## Selecting from crystals that contain sulfur by band gap

We seek, among 9 crystals that contain sulfur, a crystal with a band gap of 1.872 eV. A deviation of 0.080 eV is accepted. Each candidate is calculated separately with PBEsol, using GPAW 26.7.0. Earlier calculations give the formation energy for every candidate. The following table lists them.

| candidate | formation energy (eV/atom) |
|---|---|
| Mg2CdSe2S (Cmc2_1) | −1.0468 |
| Cd3PbS4 (Pm-3m) | −0.5047 |
| In2Sb2Te3S3 (Cm) | −0.2436 |
| Cd2HgTe2S (P3m1) | −0.3333 |
| Rb2S (Pnma) | −1.0256 |
| Cd2PbS3 (Cc) | −0.5143 |
| Cu2SnS3 (Cc) | −0.3750 |
| Y2Se2S (P-6m2) | −1.7107 |
| Al3GaTe2S4 (Cm) | −0.7850 |

Earlier results suggest a rule that holds for crystals that contain sulfur. Where the formation energy is higher, the band gap is mostly smaller. We follow this rule in choosing candidates. A first calculation, for Mg2CdSe2S, gives a band gap of 2.049 eV. The value is too high. A higher formation energy is called for, so Rb2S comes next (−1.0256 eV/atom). The result is 2.061 eV. The rule of thumb fails for Rb2S. Its result lies further from the target. So the formation energy is only a partial guide, and the search continues. Since the value is too high, Al3GaTe2S4 is calculated next, its formation energy (−0.7850 eV/atom) being higher. The result is 1.850 eV. With this result the target is met. The search ends here.